Among 11 crystals that contain cadmium, the aim was to find one whose minimum direct gap is 2.969 eV, give or take 0.100 eV. Each candidate was calculated in turn with HSE06@PBE, using GPAW 26.7.0. I should mention that the crystal structures were relaxed beforehand with PBEsol, not with the method used here. The mean atomic mass of each candidate, which was already available, is shown in the table that follows.

```
candidate	mean atomic mass (u)
Mg3Cd3SeS5 (Cm)	54.12
Cd3HgS4 (Pm)	83.26
Cd2SiGeN4 (P2_1)	47.70
MgZn2CdO4 (Amm2)	41.43
Mg2Cd2Te3Se (Fmm2)	91.90
Zn3CdSe4 (Amm2)	78.05
MgZnCd2S4 (Pm)	55.34
Ca3CdO4 (P4/mmm)	37.08
Cd3Se3O10 (P2_1)	45.88
MgIn4CdO8 (F-43m)	51.71
SrCdF4 (P4/mmm)	46.00
```

Earlier results for crystals that contain cadmium show that those with a higher mean atomic mass mostly have a smaller minimum direct gap, and I used that to guide the choice.

The first candidate was Mg3Cd3SeS5, with a minimum direct gap of 2.863 eV. Too low, so I moved to a crystal with a lower mean atomic mass, namely MgIn4CdO8 (51.71 u), which gave 2.983 eV. This crystal fits the target, so no further candidates needed checking.